This search covers 10 films with (001) faces and looks for an electron affinity of 0.779 eV within 0.100 eV, using r2SCAN as implemented in VASP 6.6.1 for one candidate after another. The crystal structures were relaxed beforehand with PBEsol, not with the method used for these values. The following table collects the band gap of the candidates from earlier calculations.

| candidate | crystal structure | film | band gap (eV) |
|---|---|---|---|
| SiO2(001) | P4_12_12 | 10.6 Å | 4.3 |
| Na3PS4(001) | – | 14 Å, S at the surface | 2.9 |
| NaBr(001) | rock salt | 11.9 Å | 5.1 |
| PbTe(001) | rock salt | 12.9 Å | 1.3 |
| MgHfTiO5(001) | C2/m | 10.1 Å | 2.2 |
| SrO(001) | rock salt | 15.4 Å | 3.0 |
| CdSb(001) | Pbca | 17.1 Å | 0.7 |
| NiWO4(001) | P2/c | 9.8 Å | 1.5 |
| KCl(001) | rock salt | 18.7 Å | 5.8 |
| ScN(001) | rock salt | 18.0 Å | 0.2 |

A useful guide for films with (001) faces: in earlier results, a larger band gap mostly came with a smaller electron affinity. We choose candidates with this in mind.

Our first calculation is for PbTe(001): 3.342 eV. To bring the value down we choose a larger band gap: NaBr(001) has 5.1 eV and gives 1.569 eV. That is too high, so next we take a crystal with a larger band gap: KCl(001), whose band gap is 5.8 eV. It gives 0.714 eV. The result lies within the tolerance, so this crystal is the one we wanted.